The task is to find which of 9 films that contain magnesium has an ionisation energy of 6.25 eV, within 0.06 eV. The ionisation energy is calculated for one candidate at a time with LDA in GPAW. The crystal structures were relaxed beforehand with PBE. The candidates and their band gap, as obtained in earlier calculations, are as follows.

```
candidate	crystal structure	film	band gap (eV)
Na2MgZnSb2(100)	–	9 Å, Mg at the surface	0.27
Mg3TeSeS(11-20)	P3m1	8.6 Å	2.14
MgTe(10-10)	wurtzite	12.0 Å	2.23
Mg5CdO6(100)	C2/m	9.2 Å	0.88
MgGeO3(0001)	R-3	9.3 Å	3.53
MgZnSe2(10-10)	P6_3mc	7.2 Å	1.53
MgPbTeSe(11-20)	R3m	8.5 Å	1.50
Mg4Te3Se(11-20)	P3m1	11.3 Å	2.27
MgZnO2(11-20)	R3m	8.2 Å	1.82
```

For films that contain magnesium, previous results indicate that the ionisation energy is mostly higher when the band gap is larger. This is used to order the candidates.

1. First, Mg4Te3Se(11-20) was calculated, giving 6.09 eV.
2. The value lies below the target. The next calculation was for MgGeO3(0001), which has a larger band gap (3.53 eV), and the result was 6.21 eV.

This identifies the crystal in question, and no further candidates were examined.